Our task is to find the pressure for which the volume per atom of ZrO2 (P4_2/nmc) comes to 10.895 Å³, allowing a deviation of 0.020 Å³. The calculations are done with r2SCAN in VASP. Runs were not possible at arbitrary settings. We could use 0, 2.5, 5 and 7.5 GPa and no others.

A first run at 0 GPa returns 11.309 Å³. The result so far is too high. Since pressure lowers the volume per atom, the next setting should lie on the side that corrects this, so we ran 5 GPa, which gave 11.024 Å³.

A straight line through the last two runs reaches the target at about 7.3 GPa. The nearest available setting is 7.5 GPa, which gives 10.898 Å³. That is close enough to the target of 10.895 Å³, and no further runs were needed. In total the search took three runs.

The table below lists every run described above, in the order in which it was made.

\begin{tabular}{lr}
\hline
pressure (GPa) & volume per atom (Å³) \\
\hline
0 & 11.309 \\
5 & 11.024 \\
7.5 & 10.898 \\
\hline
\end{tabular}